Finding a crystal with a given formation energy among crystals of space group R3m that contain phosphorus

Our task is to find, among 8 crystals of space group R3m that contain phosphorus, a crystal with a formation energy of -0.3577 eV/atom, within 0.0200 eV/atom. Each candidate is calculated in turn with PET-OMAD-S, using UPET 0.3.1.

The mean atomic mass of each candidate is known beforehand and is listed below.

```
candidate  mean atomic mass (u)
CaZrPN                       44
MgGeAsP                      51
MgGeBiP                      84
MgGeSbP                      62
Ga2AsP                       61
CdSnSbP                      96
GaBAsP                       47
In7SbAs5P                    95
```

Within crystals of space group R3m that contain phosphorus, earlier results show that a higher formation energy is mostly found together with a higher mean atomic mass, and we let this guide the choice.

For the first candidate, MgGeBiP, the formation energy comes to -0.0333 eV/atom. Since the result is too high, MgGeSbP comes next. Its mean atomic mass of 62 u is lower. The calculation gives 0.0856 eV/atom. Contrary to the rule of thumb, MgGeSbP took us further from the target, which shows that the mean atomic mass does not decide everything. The search goes on. As the last result is too high, we pick CaZrPN, whose mean atomic mass of 44 u is lower, and find -1.3773 eV/atom. The straight line through the two most recent results reaches the target at a mean atomic mass of about 57 u. Choosing the nearest remaining crystal, Ga2AsP with 61 u, we find -0.3496 eV/atom. That falls within the tolerance, so the search ends here with this crystal after four runs.